## Finding the right pressure for a target density of Sr2ZrO4 (I4/mmm)

The question here: at what pressure does the density of Sr2ZrO4 (I4/mmm) reach 5.088 g/cm³, within 0.020 g/cm³? We answer it with PBE calculations in CP2K 2026.2. In this set of calculations, runs are possible at 0, 4, 8 and 12 GPa and nowhere in between.

The first run, at 12 GPa, gives 5.369 g/cm³.

We are too high at the moment. Recall that pressure raises the density. Following that, we try 8 GPa next, which gives 5.235 g/cm³.

A linear estimate from the last two points puts the target near 3.6 GPa, so we run at 4 GPa, the closest setting, and get 5.090 g/cm³.

That is within the tolerance, so the search ends here after three runs.